Selecting one of the crystals that contain cadmium by its minimum direct gap

Which of 11 crystals that contain cadmium reaches a minimum direct gap of 1.3 eV, within 0.2 eV? To answer this, I computed the minimum direct gap of one candidate at a time with PBEsol in Quantum ESPRESSO.

The following table gives the previously calculated formation energy for each candidate.

```
candidate          structure  formation energy (eV/atom)
ZnCd3Se4                P3m1                       -0.56
CaCdF4                  C2/m                       -3.07
TiCdN2                  R-3m                       -0.70
Zn2CdS3                 Imm2                       -0.75
MgCd5O6                 P31m                       -1.28
Na2CdSiO4             C222_1                       -2.05
Cd4PbTe4Se               R3m                       -0.33
VInCd2O6                C2/m                       -1.61
VCd2BO6                   R3                       -1.82
KCdF3       cubic perovskite                       -2.40
Mg4CdSe2S3               R3m                       -1.17
```

The choice of candidates was guided by earlier results for crystals that contain cadmium, in which a higher formation energy was mostly accompanied by a smaller minimum direct gap.

The first candidate was CaCdF4, for which I obtained a minimum direct gap of 4.4 eV. That is too high. Moving to a higher formation energy, I calculated MgCd5O6, whose formation energy is -1.28 eV/atom, and found 0.2 eV. Drawing a straight line through the two most recent points, I expect the target at a formation energy of roughly -1.75 eV/atom. I therefore calculated VCd2BO6, whose formation energy of -1.82 eV/atom is the closest left, and obtained 2.6 eV. A linear estimate from the last two results places the target near a formation energy of -1.53 eV/atom. The nearest remaining candidate is VInCd2O6, with -1.61 eV/atom, which gave 1.2 eV. I find that VInCd2O6 satisfies the target with 1.2 eV, reached after four runs in total.